Worked exercise: from a list of 11 films with (100) faces that contain tungsten, identify one with a density of states near the Fermi level of 0.785 states/eV per atom, give or take 0.030 states/eV per atom. The calculations use LDA in VASP and are done one by one. From earlier calculations, the mean nearest-neighbour distance of each candidate is already known, as listed below.

| candidate | crystal structure | film | mean nearest-neighbour distance (Å) |
|---|---|---|---|
| Al2W(100) | Cmmm | 7.3 Å | 2.631 |
| TiWO4(100) | I-4m2 | 5.8 Å | 1.864 |
| WP(100) | Pnma | 8.5 Å | 2.425 |
| NbW(100) | Cmmm | 11.2 Å | 2.685 |
| TaWMo(100) | Fmm2 | 6.3 Å | 2.574 |
| NbWO4(100) | Cmmm | 6.9 Å | 1.932 |
| TaW5(100) | P2/m | 8.2 Å | 2.580 |
| W3Mo2(100) | C2/m | 12.8 Å | 2.614 |
| WMoSi4(100) | C2/m | 15.6 Å | 2.549 |
| W4P3C(100) | – | 11 Å, C at the surface | 2.322 |
| W4SbP3(100) | – | 11 Å, Sb at the surface | 2.493 |

In earlier results for films with (100) faces that contain tungsten, those with a larger mean nearest-neighbour distance have mostly had a higher density of states near the Fermi level, so we choose candidates with this in mind. The search opens with WMoSi4(100), which gives 0.301 states/eV per atom. Too low, so a larger mean nearest-neighbour distance is wanted. We take NbW(100) (2.685 Å), which yields 1.165 states/eV per atom. The straight line through the last pair of results reaches the target at a mean nearest-neighbour distance of about 2.625 Å. We therefore take Al2W(100), whose mean nearest-neighbour distance is 2.631 Å, and find 0.773 states/eV per atom. That matches the target of 0.785 states/eV per atom, so this crystal is the one sought.